The band gap of MoTe2 (R3m) should reach 1.024 eV, within 0.010 eV. The number of layers needed for this is found from rVV10 calculations in VASP 6.6.1. Calculations are available only at the following settings: 1, 2, 3 and 4 layers.

The search begins at 2 layers, with a result of 0.901 eV.

A second run is needed to find the direction, since the value is too low. At 4 layers it gives 0.749 eV.

The last step went the wrong way, so the next run is on the other side, at 1 layer. It gives 1.027 eV.

This is within the tolerance, which ends the search after three runs.